This section finds the strain along [110] under uniaxial stress at which the band gap of SnSe2 (I-42d) comes to 1.622 eV, within 0.005 eV, using calculations with r2SCAN in the unnamed plane-wave code. Calculations are available only at -4.5, -3, -1.5 and 0 %.

A first run at 0 % yields 1.697 eV. At the first setting, which lies at the edge of the range, the value was too high. The search continues on the only side left, with -1.5 %, and the result is 1.661 eV. On a straight line through the last two runs, the target falls at roughly -3.1 %. The next run is therefore at -3 %, which gives 1.625 eV. The target is reached within the tolerance, and the search finishes here.